For 12 crystals of space group R-3m, the maximum zone-centre phonon frequency without LO shift is calculated successively with PET-OMat-S in UPET until one is found with a value of 645 cm⁻¹, within 10 cm⁻¹. The bulk moduli of the candidates are known from previous calculations and are given below.

<table>
<tr><th>candidate</th><th>bulk modulus (GPa)</th></tr>
<tr><td>Ga4InN5</td><td>188.76</td></tr>
<tr><td>Sc4C3</td><td>117.63</td></tr>
<tr><td>Zr2FeAu3</td><td>138.58</td></tr>
<tr><td>AuPO2</td><td>112.09</td></tr>
<tr><td>Ta2CrC2</td><td>226.99</td></tr>
<tr><td>TiRuSi4</td><td>131.46</td></tr>
<tr><td>Ac4MgHgGe2</td><td>42.19</td></tr>
<tr><td>TiPbN2</td><td>147.88</td></tr>
<tr><td>La2Al3Fe</td><td>71.21</td></tr>
<tr><td>FePtSi4</td><td>152.86</td></tr>
<tr><td>Zr2FeCu3</td><td>123.00</td></tr>
<tr><td>CoPt3Si8</td><td>145.35</td></tr>
</table>

The choice of candidates rests on earlier findings for crystals of space group R-3m, according to which their bulk moduli and maximum zone-centre phonon frequencies without LO shift mostly increase together. The first calculation concerns Zr2FeAu3 and yields a maximum zone-centre phonon frequency without LO shift of 276 cm⁻¹. This result is too low, so a crystal with a higher bulk modulus is taken next: Ta2CrC2, whose bulk modulus is 226.99 GPa. It gives 639 cm⁻¹. Accordingly, this is the crystal sought, and no further candidates need to be examined.